### Finding the pressure that gives TiC (rock salt) a chosen mean nearest-neighbour distance

For TiC (rock salt), the mean nearest-neighbour distance is to be brought to 2.1429 Å within 0.0010 Å by choosing the pressure. Runs use r2SCAN in GPAW 26.7.0. The available settings are 0, 3, 6 and 9 GPa, and no others.

At 0 GPa, the first calculation gives 2.1662 Å. 3 GPa is tried next because the value so far is too high and pressure usually brings the atoms closer together. The result is 2.1582 Å. The last two runs, joined by a straight line, point to about 8.7 GPa. The run is made at 9 GPa, the nearest setting, and gives 2.1433 Å. This lies close enough to the target of 2.1429 Å, and the search stops after three runs.